Calculations with r2SCAN in VASP 6.6.1 were used to determine at which pressure the lattice parameter a of ZrTi3Nb2N6 (P3m1) came to 3.029 Å, within 0.002 Å. The calculations were restricted to the settings 0, 4, 8 and 12 GPa, and no other values were accessible.

A first run was made at 0 GPa and gave 3.071 Å.
The value so far was too high. Since pressure usually shortens the lattice parameters, the next run used 8 GPa, which gave 3.043 Å.
A straight line through the last two runs reached the target at about 12.0 GPa. The nearest available setting was 12 GPa, which gave 3.030 Å.
Since this fell within the tolerance, the search stopped after three runs.